The aim is to find, among 14 crystals of space group Imm2, one with a formation energy of -1.7792 eV/atom (tolerance 0.0800 eV/atom). Each candidate is calculated in turn with SevenNet-0 in SevenNet.

The mean nearest-neighbour distance of each candidate is known from earlier calculations:

| candidate | mean nearest-neighbour distance (Å) |
|---|---|
| AlGaAuSb3 | 2.690 |
| CaZn2Si2 | 2.587 |
| ZnCd2TeS2 | 2.543 |
| CoNiCu2 | 2.494 |
| PtRu3 | 2.623 |
| MgZn3O4 | 2.005 |
| Ti2Mo2CN | 2.085 |
| ZrAl2PbO6 | 1.982 |
| Cu2GeTe3 | 2.588 |
| Ba3SrBiSb | 3.530 |
| YInN2 | 2.363 |
| BaCaRu2O6 | 2.111 |
| CdSiO3 | 1.875 |
| ZnSiO3 | 1.841 |

The choice is guided by earlier results for crystals of space group Imm2, where a larger mean nearest-neighbour distance mostly came with a higher formation energy.

1. The first run, for YInN2, gives -0.7660 eV/atom.
2. Above target, so the next candidate has a smaller mean nearest-neighbour distance: ZnSiO3 at 1.841 Å. It gives -2.0704 eV/atom.
3. A straight line through the last two results puts the target at a mean nearest-neighbour distance of about 1.958 Å. The closest remaining candidate is ZrAl2PbO6 (1.982 Å), which gives -2.6018 eV/atom.
4. ZrAl2PbO6 goes the wrong way relative to the trend. Mean nearest-neighbour distance alone does not decide the outcome. Since the value is too low, a larger mean nearest-neighbour distance is needed. BaCaRu2O6, with 2.111 Å, gives -1.7555 eV/atom.

That is close enough to -1.7792 eV/atom to be within the tolerance, so this crystal is the one sought.